# Selection of a crystal from crystals that contain cadmium by its band gap

A crystal with a band gap of 1.73 eV, to within 0.09 eV, is to be found among 16 crystals that contain cadmium. Each candidate is calculated in turn with rSCAN in GPAW 26.7.0. The crystal structures had been relaxed with PBEsol before these calculations.

The mean atomic mass of each candidate is already known and is listed below.

```
candidate	mean atomic mass (u)
MgZnCd2S4 (P3m1)	55.3
Cd2AsCl (P3m1)	83.8
Zr4AlCd (P-6m2)	84.0
Cd4Te3Se (P-4m2)	113.9
Cd2AsCl (R3m)	83.8
Cd2TeSe (P-6m2)	107.8
ZnCd2SeS2 (Imm2)	72.2
MgZnCdO3 (P3m1)	41.7
ZnAl4CdO8 (F-43m)	29.6
HgCdSe2 (P3m1)	117.7
ZnCd (WC type)	88.9
MgZnCd2Te4 (P3m1)	103.1
CaCdAsBr (P-6m2)	76.8
MgZnCd2Se4 (P3m1)	78.8
CdHg (WC type)	156.5
AlCd (Fd-3m)	69.7
```

Earlier results for crystals that contain cadmium show that those with a higher mean atomic mass mostly have a smaller band gap. This was used to guide the choice of candidates.

Cd2AsCl (R3m) is calculated first. A band gap of 0.00 eV is obtained.

A crystal with a lower mean atomic mass is required, as the last value is too low. MgZnCdO3, whose mean atomic mass is 41.7 u, yields 1.69 eV.

The target of 1.73 eV is matched within the tolerance by this crystal, and the search was closed after two runs.